We ask what biaxial strain in the (11-20) plane brings the maximum zone-centre phonon frequency without LO shift of Li (hcp) to 236 cm⁻¹, allowing a deviation of 2 cm⁻¹. The answer is sought through calculations with SevenNet-l3i5 in SevenNet. The calculations, however, can be carried out only at the settings 0, +1.2, +2.4 and +3.6 %, and the answer must therefore be sought among these values.

At 0 %, the starting point, the result is 269 cm⁻¹.

The search began at an end of the available settings, where the result proved too high. With every remaining option on the opposite side, the natural next step was +1.2 %, and it produced 258 cm⁻¹.

On a linear estimate based on the last two runs the target lies at roughly +3.6 %. Of the settings available, +3.6 % comes closest, and there the result is 237 cm⁻¹.

This lies within the tolerance, and the search ends here.